The question here is which of 10 crystals of space group I4_1md has a shear modulus of 91.1 GPa, within 3.0 GPa. The shear modulus is calculated for one candidate at a time with PET-OMAD-S in UPET 0.3.1.

For each candidate, the mean nearest-neighbour distance is known from previous calculations. The values are as follows.

| candidate | mean nearest-neighbour distance (Å) |
|---|---|
| TaAs | 2.60 |
| SrPdTe | 2.88 |
| MgAl2Se2S2 | 2.46 |
| WP | 2.45 |
| CaPdTe | 2.80 |
| NbP | 2.52 |
| MoAs | 2.54 |
| HfGeO4 | 1.91 |
| WAs | 2.54 |
| RuSiO4 | 1.81 |

Since, among crystals of space group I4_1md, the shear modulus has mostly been lower where the mean nearest-neighbour distance is larger, the workflow takes this into account when choosing the next candidate.

For HfGeO4, the first crystal calculated, the shear modulus is 97.2 GPa. Since the result lies above the target, a crystal with a larger mean nearest-neighbour distance is taken next: WP, at 2.45 Å, which gives 97.8 GPa. For WP the value moved away from the target, which the rule of thumb did not predict. The mean nearest-neighbour distance therefore does not decide the outcome alone, and the search continues. With the last result too high, NbP is chosen next for its larger mean nearest-neighbour distance of 2.52 Å. Its calculation gives 93.2 GPa. The result matches the target of 91.1 GPa within the tolerance, so the search stops with this crystal.